For V2CuS4 (spinel), the aim is to locate the pressure at which the lattice parameter a equals 9.7182 Å within 0.0100 Å. The runs below were done with PBEsol in GPAW. Calculations for this entry are available only at 0, 1.5, 4.5 and 6 GPa.

Starting at 0 GPa, the calculation gives 9.7377 Å.

The value so far is too high, and since pressure usually shortens the lattice parameters, the next setting to try is 1.5 GPa, which gives 9.6867 Å. The search ends without a setting inside the tolerance. The target of 9.7182 Å lies between the results for 0 GPa and 1.5 GPa, which are neighbours among the available settings, but both miss it. The closest is 0 GPa, with 9.7377 Å. Interpolating linearly between them places the target at roughly 0.6 GPa.